To find which of 9 crystals of 5 elements has a transverse speed of sound of 2.528 km/s within 0.040 km/s, candidates are calculated singly with SevenNet-l3i5 in SevenNet. The following values of volume per atom come from earlier calculations on the candidates.

| candidate | structure | volume per atom (Å³) |
|---|---|---|
| ZnCd3Te2SeS | Pm | 30.23 |
| BaSr2CdFe2O6 | Cm | 15.53 |
| LaYTaNbO8 | P2 | 13.39 |
| Cd4Si3GeAs4P4 | P1 | 23.66 |
| AlGa4SbAs3P | Cm | 24.20 |
| ZnGa2In2CuO8 | Pm | 12.10 |
| Hf3Si2Ge2SnO16 | C2 | 10.29 |
| MgScZnAl3O8 | R3m | 10.37 |
| TaWMoAsP2 | Cm | 15.73 |

Earlier data on crystals of 5 elements show that the transverse speed of sound is mostly lower where the volume per atom is larger. This holds for crystals of 5 elements and directs the search. A first calculation for MgScZnAl3O8 yields 4.666 km/s. Too high, so the search moves to a larger volume per atom. ZnCd3Te2SeS, with 30.23 Å³, gives 1.666 km/s. The last two results, joined by a straight line, point to a volume per atom of about 24.52 Å³. AlGa4SbAs3P, at 24.20 Å³, is the closest left and gives 2.541 km/s. This crystal satisfies the target, and no further candidates are needed.